The biaxial strain in the (100) plane is varied until the volume per atom of SiO2 (C222_1) lies within 0.1 Å³ of 15.4 Å³. The volume per atom is obtained with PET-OMat-S in UPET 0.3.1. Only the settings -2.4, -1.6, -0.8 and 0 % are available for calculation.

Starting at 0 %, the result is 15.6 Å³.

The last result was too high. The relevant physical fact is that stretching a crystal usually gives it more volume. Accordingly, -1.6 % was chosen next. This run gave 15.1 Å³.

The last two runs, joined by a straight line, point to about -0.64 %. The closest available setting, -0.8 %, gives 15.3 Å³.

With 15.3 Å³, the run at -0.8 % meets the target of 15.4 Å³. The search used three runs.